Our aim is to find the biaxial strain in the (010) plane at which TiTa3Mo4 (Cmm2) has a volume per atom of 16.28 Å³, within 0.01 Å³. To this end we carry out a series of PBEsol calculations in GPAW. The calculations, however, can be carried out only at -0.5, 0, +0.5 and +1 %, so any answer has to come from among these settings.

The search opens with a run at 0 %, which gives 16.21 Å³. We know that stretching a crystal usually gives it more volume. With the current value too low, this points us toward +1 %, and the run there gives 16.36 Å³. A linear estimate from the last two runs places the target near +0.47 %. The nearest setting we can use is +0.5 %, and there the calculation gives 16.28 Å³. The result therefore lies close enough to the target of 16.28 Å³, and we stop after three runs.